The question is at which biaxial strain in the (110) plane the mean nearest-neighbour distance of HfN (rock salt) reaches 2.237 Å, within 0.002 Å. I answered it with PET-MAD-S 1.6 calculations in UPET. The only settings I can do runs at are -1.2, 0, +1.2 and +2.4 %.

My first run was at 0 %, which gives 2.265 Å.
The current value is too high. I went to -1.2 % because stretching a crystal usually moves its atoms apart, and that run returned 2.238 Å.
This is close enough to 2.237 Å, so no further runs were needed.